The band gap of LiI (rock salt) is to be brought to 6.7 eV, within 0.1 eV. The required pressure is found by runs with GLLB-SC, done in GPAW 26.7.0. For the structures, an earlier relaxation with PBEsol was used. Only the settings 0, 1.5, 3 and 6 GPa are available for runs.

The first run is made at 3 GPa. It gives 6.9 eV.

Too high a value is obtained. One run does not show the direction. A second run is therefore made at 6 GPa, with 6.7 eV.

With this, the tolerance is met after two runs. No further runs are made.